For 14 crystals that contain tin, the Debye temperature is computed one by one with PET-MAD-S 1.6 using UPET, until a value of 293 K within 10 K is found. The mean nearest-neighbour distance of each candidate is known from earlier calculations and is listed in the following table.

| candidate | structure | mean nearest-neighbour distance (Å) |
|---|---|---|
| NaSnSb | P6_3mc | 3.022 |
| Al3Pd4Sn | R3 | 2.597 |
| GeSn4C3 | Amm2 | 2.252 |
| Si4GeSn5 | R3m | 2.563 |
| SnPb5TeSe5 | P3m1 | 3.097 |
| Sr2AlInSn2 | P6_3mc | 3.007 |
| Si4Ge4SnC | Cm | 2.235 |
| Si3GeSn2N8 | R3m | 1.917 |
| SiGe3Sn2 | Cmc2_1 | 2.487 |
| GeSn2S3 | P-3m1 | 2.825 |
| SrSnSe2 | Fd-3m | 3.071 |
| Cu4GeSnTe6 | Cm | 2.587 |
| Sr3CaHg2Sn2 | P-4m2 | 3.412 |
| ZnCdSn2As4 | I-4 | 2.533 |

The choice is guided by earlier results for crystals that contain tin, in which the Debye temperature is mostly lower where the mean nearest-neighbour distance is larger. The first crystal calculated is Si4GeSn5, with a Debye temperature of 261 K. Too low a value calls for a smaller mean nearest-neighbour distance, and SiGe3Sn2, with 2.487 Å, is calculated next, yielding 299 K. This is the crystal that was sought, and the search ends after two runs.